Which of the crystals of three elements has the wanted maximum zone-centre phonon frequency without LO shift

This part records a search among 13 crystals of three elements for a maximum zone-centre phonon frequency without LO shift of 397.7 cm⁻¹, within 20.0 cm⁻¹. Each candidate was calculated on its own with WC in GPAW. For all candidates the mean atomic mass was known beforehand, as listed here.

| candidate | structure | mean atomic mass (u) |
|---|---|---|
| LiSc2Rh | Heusler | 49.9 |
| ScPdAs | half-Heusler | 75.4 |
| LaAlGa | P-6m2 | 78.5 |
| Al4As3P | Amm2 | 45.5 |
| LiAg2Sb | Heusler | 86.1 |
| BaAlGe | P-6m2 | 79.0 |
| InB3P4 | P-43m | 33.9 |
| Al2SbAs | P-4m2 | 62.7 |
| Ga2AsP | R3m | 61.3 |
| GaBN2 | R3m | 27.1 |
| TiGeO3 | cubic perovskite | 33.7 |
| LiAl2Pt | Heusler | 64.0 |
| YGa2N3 | Immm | 45.1 |

For crystals of three elements, the earlier data suggest a pattern: the mean atomic mass and the maximum zone-centre phonon frequency without LO shift mostly move in opposite directions. So when I needed a lower maximum zone-centre phonon frequency without LO shift, I looked at candidates with a higher mean atomic mass. The search began with ScPdAs, which gave a maximum zone-centre phonon frequency without LO shift of 234.7 cm⁻¹. Since the result was too low, the next candidate needed a lower mean atomic mass. I chose Ga2AsP, with 61.3 u, and got 356.7 cm⁻¹. Too low. I picked LiSc2Rh next, with a lower mean atomic mass of 49.9 u, and obtained 399.2 cm⁻¹. With this result within the tolerance, the search is over after three runs, and this is the crystal I was after.